**Finding the biaxial strain in the (001) plane at which HfTiNb2N4 (P2/m) reaches a given mean nearest-neighbour distance**

The task is to find the biaxial strain in the (001) plane that brings the mean nearest-neighbour distance of HfTiNb2N4 (P2/m) to 2.173 Å, within 0.001 Å. Each run is a calculation with PET-MAD-S 1.6 in UPET. Runs are possible at -0.75, 0, +0.75 and +1.5 %, and at no other setting.

We begin at +1.5 %. The result is 2.183 Å. The current value is too high. We recall that stretching a crystal usually moves its atoms apart. This points to +0.75 % as the next setting, and the calculation gives 2.178 Å. On a linear estimate, the target lies at about 0.00 %. The nearest setting we can use is 0 %. There the value is 2.173 Å. This lies within the tolerance of the target, so the search ends.